Screening films that contain scandium for a target surface energy

Using UPET 0.3.1 with PET-OMat-S, the workflow calculates the surface energy of 13 films that contain scandium one by one until it finds a value of 1.990 J/m², within 0.090 J/m².

As a starting point, the workflow draws on earlier calculations of the mean nearest-neighbour distance, listed here for every candidate.

| candidate | crystal structure | film | mean nearest-neighbour distance (Å) |
|---|---|---|---|
| YScInN3(100) | Imm2 | 10.0 Å | 2.176 |
| Sc4GaPt3(11-20) | R-3m | 11.6 Å | 2.758 |
| ScTaB2(100) | Pmn2_1 | 9.4 Å | 2.074 |
| Sc4GaN5(110) | C2/m | 8.9 Å | 2.059 |
| ScNi2Si2(100) | I4/mmm | 5.7 Å | 2.341 |
| ScInN2(10-10) | R-3m | 4.7 Å | 2.118 |
| ScAlGaN3(11-20) | P3m1 | 9.2 Å | 1.931 |
| Sc2GeTe2Se2(010) | Imm2 | 8.5 Å | 2.682 |
| ScGe(001) | Cmcm | 11.2 Å | 2.678 |
| CaSc2ZrO6(010) | P2_1/c | 7.7 Å | 2.035 |
| Sc2AlN3(10-10) | P-3m1 | 10.8 Å | 2.039 |
| ScInCu(11-20) | P6_3/mmc | 6.7 Å | 2.734 |
| ScBi(001) | rock salt | 8.9 Å | 2.960 |

Since, among films that contain scandium, the surface energy has mostly been lower where the mean nearest-neighbour distance is larger, the workflow takes this into account when choosing the next candidate.

Beginning with Sc2GeTe2Se2(010), the workflow obtains a surface energy of 0.221 J/m². The result falls short of the target, so the search moves to ScAlGaN3(11-20), whose mean nearest-neighbour distance of 1.931 Å is smaller. It gives 2.018 J/m². This crystal satisfies the target within the tolerance, which ends the search after two runs.